We want the strain along [010] under uniaxial stress at which HfTi7Si8 (Pm) has a uniaxial stress of -1.79 GPa. A deviation of up to 0.20 GPa is acceptable. The calculations use MACE-MPA-0 in MACE. Only the settings -1, -0.5, +0.5 and +1 % are open to us.

The search starts at -0.5 %, which gives -0.95 GPa. So far the value is too high. We know that more stretching needs more tensile stress. The search therefore moves to -1 %. The result is -1.87 GPa. The target was -1.79 GPa. This result lies within the tolerance, so we stop after two runs.